**Finding a crystal of the desired electron affinity among films that contain carbon**

In this section, 13 films that contain carbon were searched for one with an electron affinity of 4.63 eV to within 0.05 eV. The runs were made one after another with PBEsol in GPAW 26.7.0.

The table below lists the band gap of the candidates, taken from earlier calculations.

```
candidate       crystal structure                    film  band gap (eV)
In2TeC(11-20)                 R3m                   7.9 Å           0.69
Ga2CS(11-20)                  R3m                   7.0 Å           1.10
Si3PbC4(11-20)               P3m1                   8.1 Å           0.15
GeSn3C2(11-20)               P3m1                   3.7 Å           0.60
Si7C(11-20)                  P3m1                   9.1 Å           0.43
Si2PbC3(11-20)               P3m1                   9.9 Å           0.46
BPC2(110)                       –  11 Å, B at the surface           0.37
ZnSnTeC(11-20)                R3m                   7.6 Å           0.46
RbPC2N2(100)                    –   9 Å, P at the surface           2.82
SiC(010)                       Cm                   5.9 Å           0.23
TiSiC2(11-20)                P3m1                   8.1 Å           0.98
PbCO3(010)                   Pnma                  10.3 Å           3.40
VAlC2(11-20)                  R3m                   8.1 Å           0.65
```

For films that contain carbon, earlier work had found that the electron affinity tended to be smaller when the band gap was larger. This served as a guide in choosing candidates.

For Si7C(11-20), the first candidate, the electron affinity was 4.52 eV. This was too low, so a crystal with a smaller band gap was taken next: SiC(010), whose band gap was 0.23 eV. It gave 4.63 eV. This crystal matched the target, and the search was complete after two runs.